This section searches 12 crystals of space group Cm that contain arsenic for a mean nearest-neighbour distance of 2.5993 Å, with a tolerance of 0.0100 Å. We compute the mean nearest-neighbour distance of one candidate after another with SevenNet-l3i5+D3(BJ) in SevenNet. We know the mean atomic mass of all candidates in advance, as the table below shows.

\begin{tabular}{lr}
\hline
candidate & mean atomic mass (u) \\
\hline
Al3Ga5As4P4 & 53 \\
In4SbAs3 & 101 \\
Al5Ga3Sb4As4 & 71 \\
Ga4InAs4P & 72 \\
Ga4SbAs4P & 73 \\
GaAlAs2 & 62 \\
Al3InSbAs3 & 68 \\
AlGa3As2P2 & 56 \\
Al3In5As4P4 & 67 \\
Al5In3Sb4As4 & 79 \\
GaIn5Sb5As & 111 \\
AlGa2As3N6 & 40 \\
\hline
\end{tabular}

Earlier results for crystals of space group Cm that contain arsenic show that those with a higher mean atomic mass mostly have a larger mean nearest-neighbour distance. This guides the choice of candidates. The first candidate is Al3InSbAs3, and its mean nearest-neighbour distance comes out as 2.5122 Å. The value lies below the target. We therefore choose Al5In3Sb4As4, with a higher mean atomic mass of 79 u, and obtain 2.5439 Å. Drawing a straight line through the two latest results, we expect the target at a mean atomic mass of roughly 98 u. In4SbAs3, with 101 u, lies nearest among the rest. It yields 2.6648 Å. This search does not reach its target of 2.5993 Å. After three runs, the results and the guiding rule confine the mean atomic mass of the wanted crystal to values between 79 u and 101 u, a range that no untried candidate occupies. The value nearest to it is 2.5439 Å, obtained for Al5In3Sb4As4.